Among 13 chlorine-doped crystals, one with a substitution energy of 5.10 eV within 0.20 eV is the goal. We compute the substitution energy candidate by candidate with PBE in VASP.

Earlier calculations give the distance to the site's neighbours of each candidate, as the table below lists.

<table>
<tr><th>candidate</th><th>crystal structure</th><th>defect</th><th>mean distance to neighbours (Å)</th></tr>
<tr><td>CaS</td><td>R-3m</td><td>Cl-doped, +1.2% biaxial strain in the (111) plane, cell of 32 atoms</td><td>2.975</td></tr>
<tr><td>MnB2</td><td>P6/mmm</td><td>Cl-doped, cell of 24 atoms</td><td>2.323</td></tr>
<tr><td>ZnBe3O4</td><td>Amm2</td><td>Cl-doped, cell of 32 atoms</td><td>2.192</td></tr>
<tr><td>Cs2ZnBr4</td><td>Pnma</td><td>Cl-doped, cell of 28 atoms</td><td>2.294</td></tr>
<tr><td>HfSnO4</td><td>Cmmm</td><td>Cl-doped, cell of 24 atoms</td><td>2.529</td></tr>
<tr><td>Cs2SnI4Br2</td><td>I4/mmm</td><td>Cl-doped, cell of 36 atoms</td><td>2.505</td></tr>
<tr><td>LaB4C2</td><td>Amm2</td><td>Cl-doped, cell of 28 atoms</td><td>2.608</td></tr>
<tr><td>MgZn5O6</td><td>P3m1</td><td>Cl-doped, cell of 48 atoms</td><td>2.379</td></tr>
<tr><td>K2O</td><td>P-3</td><td>Cl-doped, cell of 27 atoms</td><td>3.346</td></tr>
<tr><td>Pb2SeS</td><td>R-3m</td><td>Cl-doped, cell of 28 atoms</td><td>3.214</td></tr>
<tr><td>SiSn3O8</td><td>Cmmm</td><td>Cl-doped, cell of 24 atoms</td><td>2.438</td></tr>
<tr><td>Zn2Cd2HgS5</td><td>R3m</td><td>Cl-doped, cell of 30 atoms</td><td>2.864</td></tr>
<tr><td>AlGaO3</td><td>Cm</td><td>Cl-doped, cell of 30 atoms</td><td>2.285</td></tr>
</table>

Earlier results indicate that, within chlorine-doped crystals, the substitution energy is mostly lower where the distance to the site's neighbours is larger. This trend guides the selection. First in line is Cl-doped Cs2ZnBr4, with a calculated substitution energy of -0.29 eV. Too low, so we pick a crystal with a smaller distance to the site's neighbours. The choice is Cl-doped ZnBe3O4, at 2.192 Å, which gives 5.08 eV. The search therefore ends with this crystal, after two runs.